# Matching a target Young's modulus within crystals that contain strontium

We screen 10 crystals that contain strontium for a Young's modulus of 61 GPa, allowing 9 GPa, with sequential r2SCAN calculations in the unnamed code.

The following table collects the formation energy of each candidate as obtained in earlier calculations.

| candidate | formation energy (eV/atom) |
|---|---|
| Sr2HfGeO6 (Fm-3m) | -3.080 |
| SrNiBr6 (R-3m) | -1.159 |
| BaSrTiSnO6 (I-4) | -2.942 |
| BaSrHfTiO6 (P4/nmm) | -3.513 |
| SrAl2 (cubic Laves) | -0.292 |
| Ba2SrCaLi4Bi4 (C2/m) | -1.006 |
| SrZrAg2S4 (Cmm2) | -1.322 |
| Sr2TiTaNi2As4 (C222) | -0.877 |
| BaSrHfSnO6 (P4/nmm) | -3.049 |
| SrSi2 (R-3m) | -0.372 |

The choice of candidates follows a trend seen in earlier results for crystals that contain strontium. In these, a higher formation energy usually comes with a lower Young's modulus.

For BaSrHfTiO6, the first candidate, the calculation gives 279 GPa. This is too high, so we turn to a crystal with a higher formation energy: Ba2SrCaLi4Bi4, with a formation energy of -1.006 eV/atom, gives 57 GPa. This crystal fulfils the criterion, which concludes the search.